## Share of Mo replaced by W as a control on the formation energy of MoSn2 (P6_222)

The task is to find the share of Mo replaced by W at which MoSn2 (P6_222) has a formation energy of 0.45 eV/atom, to within 0.02 eV/atom. The calculations use r2SCAN in VASP 6.6.1. Only the settings 0, 33.3, 66.7 and 100 % are available for runs.

Starting at 33.3 % gives 0.34 eV/atom.

This is too low, and one run does not show which way to go. A second run at 66.7 % gives 0.45 eV/atom. This falls within the tolerance. The search is complete after two runs.